Adjustment of the lattice parameter b of TiTaSi2Ge2 (C2) by share of Si replaced by In

The following runs, performed with PET-MAD-S 1.6 in UPET 0.3.1, seek the share of Si replaced by In that brings the lattice parameter b of TiTaSi2Ge2 (C2) to 8.5280 Å, with a tolerance of 0.0070 Å. Calculations are available only at the following settings: 0, 8.33, 12.5 and 25 %.

The search begins at 25 %, where the result is 8.6119 Å. At the extreme setting used first, the value was too high. This leaves only the settings on one side to be tried. The run at 8.33 % gives 8.5091 Å.

From the last two runs, a linear estimate puts the target at about 11.4 %. Of the settings available, 12.5 % lies closest, and there the result is 8.5319 Å. This is close enough to the target of 8.5280 Å to satisfy the tolerance. The search therefore ends, having required three runs.

A complete list of the runs, arranged in the order in which they were made, is given in the table below.

```
share replaced (%)   b (Å)
25                  8.6119
8.33                8.5091
12.5                8.5319
```